The question is simple to state: what biaxial strain in the (0001) plane gives C (P6_3/mmc) a maximum zone-centre phonon frequency without LO shift of 1658.93 cm⁻¹, to within 7.00 cm⁻¹? Calculations with rev-vdW-DF2 in VASP provide the answer. The settings at which I am able to carry out runs are -2.4, -1.6, -0.8 and 0 %.

The first run, at −2.4 %, gives 1710.77 cm⁻¹. At the extreme setting I started from, the result was too high. With just one direction left open, −0.8 % is next, and it gives 1613.30 cm⁻¹. A straight line through the last two runs reaches the target at about −1.55 %. The nearest setting available is −1.6 %, which gives 1661.45 cm⁻¹. With this I have reached 1658.93 cm⁻¹ within the tolerance, after three runs in all.